Target: density of YAgTe2 (P-42_1m) at 6.306 g/cm³ ± 0.005 g/cm³. Variable: strain along [110] under uniaxial stress. Method MACE-MPA-0, program MACE 0.3.16. Runs are available only at -2, -1, 0 and +1 %.

Run 1, at 0 %: 6.269 g/cm³.

-1 % was chosen next because stretching a crystal usually lowers its density and the value so far is too low. It gives 6.305 g/cm³. This is within the tolerance around the target of 6.306 g/cm³, so the search ends here after two runs.